### Setting the volume per atom of BN (wurtzite) by varying the strain along [1-100] under uniaxial stress

We determine the strain along [1-100] under uniaxial stress at which BN (wurtzite) has a volume per atom of 5.77 Å³. The tolerance is 0.01 Å³. Calculations use PET-OMAD-S as implemented in UPET 0.3.1. Calculations are available only at -2.4, -1.2, 0, +1.2 and +2.4 %.

The initial setting is 0 %. It yields 5.88 Å³.
The current result is too high. It is known that stretching a crystal usually gives it more volume. This points to -2.4 %, which yields 5.77 Å³.
With this result inside the tolerance, the search stops.